**Search over biaxial strain in the (001) plane for a given mean nearest-neighbour distance of Ba2HfTe4 (I4/mmm)**

The aim is to find the biaxial strain in the (001) plane at which the mean nearest-neighbour distance of Ba2HfTe4 (I4/mmm) reaches 2.957 Å, within 0.001 Å. This is determined from PBEsol calculations in VASP. No runs can be made at settings other than 0, +0.8, +1.6 and +2.4 %.

The first run, at 0 %, gives 2.953 Å. The last result is too low. Given that stretching a crystal usually moves its atoms apart, the search moves to +1.6 %. This setting yields 2.962 Å.

From a straight line through the two latest points, the target lies at about +0.71 %. At +0.8 %, the nearest setting, the result is 2.957 Å. This run is within the tolerance. No further settings are tried.